**A wanted transverse strain for Nb2IrRuO8 (Cmmm), reached by changing the strain along [010] under uniaxial stress**

Goal: the strain along [010] under uniaxial stress at which the transverse strain of Nb2IrRuO8 (Cmmm) reaches 0.6 %, within 0.1 %. Calculations use SevenNet-0 in SevenNet 0.13.0. The available settings are -3, -1.5, +1.5 and +3 %. No others can be run.

Starting point: +3 %. Result: −0.6 %. A crystal that is stretched in one direction usually shrinks across it. The value so far is too low. So +1.5 % is tried next. It gives −0.3 %. A straight line through the last two runs reaches the target at about −3.0 %. The nearest available setting is −3 %. It gives 0.6 %. This is close enough. The search is complete after three runs.